The mean nearest-neighbour distance of ZnFeTe2 (P-4m2) as a function of biaxial strain in the (001) plane

Calculations with rev-vdW-DF2, run in VASP, were set up to find the biaxial strain in the (001) plane at which the mean nearest-neighbour distance of ZnFeTe2 (P-4m2) reached 2.668 Å, give or take 0.001 Å. Only a fixed set of settings was available for the simulations: 0, +1.2, +2.4 and +3.6 %.

At +3.6 %, the starting point, the result was 2.672 Å. With the current value too high, the search drew on a basic fact: stretching a crystal usually moves its atoms apart. Following it, the next run was made at +2.4 % and gave 2.667 Å. The value was within the tolerance of the target, which ended the search after two runs.